At what isotropic strain does the shortest interatomic distance of AlN (wurtzite) come to 1.836 Å, within 0.003 Å? This is settled by calculations with PBEsol in the unnamed plane-wave code. Calculations are available only at -3, -2.4, -1.8, -1.2, -0.6 and 0 %.

Starting at 0 %, the result is 1.891 Å. The value so far is too high. Since stretching the lattice lengthens the bonds, the next setting is -1.8 %, which gives 1.857 Å. Drawn through the last two runs, a straight line meets the target at about -2.91 %. The next run is at -3 %, the nearest setting, and gives 1.834 Å. This is close enough to the target, and three runs suffice.